The task was to find the share of Pt replaced by Ru at which the density of Pt (fcc) reached 14.72 g/cm³, within 0.40 g/cm³. This was answered with calculations using PET-OMat-S in UPET. Only the settings 0, 25, 50, 75 and 100 % were accessible to the calculations.

The search began with a run at 25 % and a result of 18.80 g/cm³. This came out too high, but one run alone did not show the direction, so a second run followed at 75 %, giving 14.60 g/cm³. This met the requirement, and no further runs were made.